Among 13 crystals that contain lanthanum, the search looks for a maximum zone-centre phonon frequency without LO shift of 680.40 cm⁻¹, within 20.00 cm⁻¹. Each candidate is calculated in turn with PBEsol in Quantum ESPRESSO.

Earlier calculations give the following volume per atom for the candidates.

```
candidate            volume per atom (Å³)
NaLaZr2O6 (Imm2)                     13.4
Ba2LaTaO6 (Fm-3m)                    16.2
NaLaMoO5 (P4/nmm)                    15.7
La2Br3F3 (P-6)                       21.3
LaAlO3 (Imma)                        10.8
LaIO (P4/nmm)                        26.0
LaCo2Si2 (I4/mmm)                    15.6
LaIr2 (cubic Laves)                  18.6
La2ScAlO6 (R-3)                      11.8
CsLaS2 (R-3m)                        31.5
LiLaTi2O6 (I-42m)                    11.1
LaIr2Si2 (I4/mmm)                    17.2
LaOF (R-3m)                          15.6
```

Earlier results show a pattern for crystals that contain lanthanum. Those with a larger volume per atom mostly have a lower maximum zone-centre phonon frequency without LO shift, which guides the next pick.

Ba2LaTaO6 is run first and yields 821.97 cm⁻¹.

The result exceeds the target, so the search moves to a larger volume per atom: LaIr2 (18.6 Å³) yields 199.53 cm⁻¹.

Joining the last two results by a straight line points to a volume per atom of about 16.7 Å³. Among the rest, LaIr2Si2, at 17.2 Å³, is closest. Its result is 411.40 cm⁻¹.

Outcome: no match. The results and the search rule set a window for volume per atom from 16.2 Å³ to 17.2 Å³. No untried candidate lies in the window. The closest result was 821.97 cm⁻¹, for Ba2LaTaO6.